### Finding the biaxial strain in the (001) plane at which Cs2NaInCl6 (Fm-3m) reaches a target density

Which biaxial strain in the (001) plane gives Cs2NaInCl6 (Fm-3m) a density of 3.56 g/cm³? We accept results within 0.01 g/cm³. The calculations use CP2K with optB88-vdW. The available settings are -1.6, -0.8, 0, +0.8 and +1.6 %. Runs at any other setting are not possible.

We begin with 0 % and obtain 3.47 g/cm³. With the value too low, and knowing that stretching a crystal usually lowers its density, we choose -1.6 %. This run gives 3.56 g/cm³. The value matches 3.56 g/cm³ within the tolerance, and no further run is needed.